I tried to identify which of 13 crystals that contain oxygen has a Young's modulus matching 83 GPa within 8 GPa. For this I ran PBE calculations in VASP, one candidate at a time.

The following table shows the formation energy of the candidates, as known from earlier calculations.

| candidate | structure | formation energy (eV/atom) |
|---|---|---|
| ScAlGa2O6 | R-3 | -2.4949 |
| MgTaO3 | cubic perovskite | -2.2449 |
| Li3AgO3 | P4_2/mnm | -1.3588 |
| Li2TaNbO6 | P4mm | -2.6068 |
| CaTi2PbO6 | Pmm2 | -2.7450 |
| SnCO4 | Cc | -1.2011 |
| SiGeSn2O8 | Cmm2 | -1.8029 |
| HfO2 | P2_1/c | -3.5696 |
| TaSi2BiO8 | I-4m2 | -2.3601 |
| YNbSi2O8 | I-4m2 | -2.9039 |
| Sr4MgZnB4O12 | C2/m | -2.6759 |
| AlGaIn2O6 | R3 | -1.9446 |
| LiAgO | I4/mmm | -1.0589 |

I chose the next candidate based on earlier results for crystals that contain oxygen, where a higher formation energy usually comes with a lower Young's modulus.

My first calculation was for YNbSi2O8, with a result of 233 GPa.

The value was too high. I therefore picked Li3AgO3, with a higher formation energy of -1.3588 eV/atom, and got 88 GPa.

I reached the target with Li3AgO3 at 88 GPa, after two runs.